**Adjustment of thickness of a film with (110) faces to reach a specified minimum direct gap for BeO (P4_2/mnm)**

A target minimum direct gap of 5.51 eV for BeO (P4_2/mnm), within 0.02 eV, is approached by varying the thickness of a film with (110) faces, with each run computed using PBE in GPAW. Structural relaxation was performed separately, using PBEsol, before the properties were computed. Runs could be performed at 4.9, 8.2, 11.4 and 14.7 Å only.

A value of 5.87 eV results from the initial calculation at 8.2 Å. A value above the target is obtained, so a second point is required to establish the trend. At 14.7 Å, 5.97 eV results. Since the previous step increased the deviation, a run on the opposite side, at 4.9 Å, is performed and gives 5.51 eV. This result is within the tolerance, so the search was concluded.